# Looking for the right minimum direct gap among crystals that contain arsenic

The search here runs through 11 crystals that contain arsenic, looking for a minimum direct gap of 0.858 eV within 0.040 eV. Each candidate is calculated in turn with SCAN, using VASP 6.6.1. The structures themselves come from an earlier relaxation with PBEsol.

Each candidate comes with a known mean atomic mass, shown in the following table.

```
candidate      structure  mean atomic mass (u)
AlInSbAs            Pmm2                  84.6
Al4AsP3               Cm                  34.5
FeAs2               Pnnm                  68.6
Al2In4Sb2AsP3         Cm                  77.1
Al2Ga3Sb4As           Cm                  82.5
AlIn2Sb2As         I-4m2                  95.8
Al5InSb2As4         Pmm2                  66.1
In3As2P             Imm2                  87.5
GeAsO3             Fm-3m                  39.1
Al2In5As6P          Imm2                  79.2
Al5SbAs2P2         I-4m2                  46.8
```

A useful pattern holds for crystals that contain arsenic in earlier results: a higher mean atomic mass mostly comes with a smaller minimum direct gap.

The first candidate is Al4AsP3, and its minimum direct gap comes out as 2.022 eV. Too high, then. Next is Al2Ga3Sb4As, whose mean atomic mass of 82.5 u is higher, and it yields 0.745 eV. Joining the last two results with a straight line points to a mean atomic mass of roughly 78.3 u. That makes Al2In5As6P, with 79.2 u, the next choice. It returns 0.616 eV. That result for Al2In5As6P does not fit the rule of thumb, showing that more than mean atomic mass is at play. More candidates remain to be tried. To bring the value up, a crystal with a lower mean atomic mass is chosen: Al5InSb2As4, at 66.1 u. It gives 0.873 eV. This is the crystal the search was looking for, found after four runs.